This part looks for the pressure that gives PbS (rock salt) a mean nearest-neighbour distance of 2.8624 Å, within 0.0040 Å. All runs use PET-OMAD-S in UPET. Calculations are only available at the following settings: 0, 1.5, 3 and 6 GPa.

Our first run is at 0 GPa and gives 2.9524 Å. The value so far is too high. Since pressure usually brings the atoms closer together, the next setting to try is 1.5 GPa, which gave 2.9259 Å. A straight line through the last two runs reaches the target at about 5.1 GPa. The nearest available setting is 6 GPa, which gives 2.8626 Å. This is close enough to the target of 2.8624 Å, and the search ends after three runs.